Calculations with LDA in VASP 6.6.1 are used to find the biaxial strain in the (100) plane that brings the volume per atom of Cs2Pb2Br3Cl3 (Cm) to 35.9 Å³, within 0.1 Å³. Calculations are available only at the following settings: -1.6, -0.8, 0, +0.8 and +1.6 %.

The run at +0.8 % comes first and gives 36.7 Å³. The value so far is too high. Since stretching a crystal usually gives it more volume, the next run uses 0 %, which gives 36.4 Å³.

A linear estimate from the last two runs points to about -1.33 %. The closest setting available is -1.6 %, which gives 35.9 Å³. The target of 35.9 Å³ is thus met within the tolerance, and the search stops here.